**Thickness of a film with (001) faces as a means of setting the density of states near the Fermi level of Co2Pd (Immm)**

Calculations with PBEsol in Quantum ESPRESSO are used to locate the thickness of a film with (001) faces at which the density of states near the Fermi level of Co2Pd (Immm) reaches 1.670 states/eV per atom to within 0.030 states/eV per atom. Runs are limited to 4, 7.9, 11.9 and 15.8 Å, and no intermediate settings are available.

The initial calculation at 7.9 Å yields 1.152 states/eV per atom.
The value falls short of the target. Since one run alone does not indicate the direction, we try 15.8 Å next and obtain 1.131 states/eV per atom.
The direction was wrong, so the search continues on the other side, at 4 Å. It yields 1.670 states/eV per atom.
This agrees with the target of 1.670 states/eV per atom within the tolerance, and the search ends after three runs.